Among 8 crystals that contain mercury, one with a minimum direct gap of 0.87 eV within 0.07 eV is sought. The calculations use G0W0@PBE in VASP 6.6.1, one candidate at a time. All structures come from an earlier relaxation with PBE+D3(BJ).

Below, each candidate is listed with its known mean atomic mass.

| candidate | mean atomic mass (u) |
|---|---|
| HgPbSe2 (R3m) | 141 |
| Hg3TeS2 (C2) | 132 |
| HgI2 (P4_2/nmc) | 151 |
| HgO (Pnma) | 108 |
| HgPbS2 (R3m) | 118 |
| HgTe (P3_221) | 164 |
| HgF2 (rutile) | 80 |
| HgPbTeSe (P6_3mc) | 154 |

For crystals that contain mercury, earlier results indicate that minimum direct gap mostly falls where mean atomic mass is higher. The search uses this to pick candidates. The first candidate is HgPbSe2, with a minimum direct gap of 1.02 eV. Too high. Next is HgI2, whose mean atomic mass of 151 u is higher, with a result of 2.02 eV. Against the rule of thumb, HgI2 lands further from the target, which shows that mean atomic mass alone does not decide. The search continues. Since the result is too high, HgTe is chosen next for its higher mean atomic mass of 164 u, and it gives 0.91 eV. Being within the tolerance, this crystal concludes the search.